Among 8 crystals of space group P6_3/mmc that contain carbon, I searched for the one whose volume per atom is 15.257 Å³, with a tolerance of 0.200 Å³. I calculated the volume per atom for each candidate in turn using HSE06 in the unnamed code.

The candidates and their known mean atomic mass are given in the following table.

```
candidate,mean atomic mass (u)
NaLiCO3,15.0
ScGa3C3,41.5
ScIn3C3,60.8
ScAl3C3,23.1
YIn3C3,67.1
LuIn3C3,79.4
ScTl3C3,99.2
Li2CO3,12.3
```

Earlier results for crystals of space group P6_3/mmc that contain carbon show that those with a higher mean atomic mass mostly have a larger volume per atom. I used this to guide my choice.

For ScAl3C3, the first candidate, I got a volume per atom of 11.523 Å³.

To bring the result up, I went to YIn3C3, which has a higher mean atomic mass (67.1 u). Its result was 16.165 Å³.

A linear estimate from the last two results pointed to a mean atomic mass of about 58.5 u. I picked ScIn3C3, with 60.8 u, as the closest remaining crystal and obtained 15.314 Å³.

This crystal matches the target of 15.257 Å³ within the tolerance, which ended my search.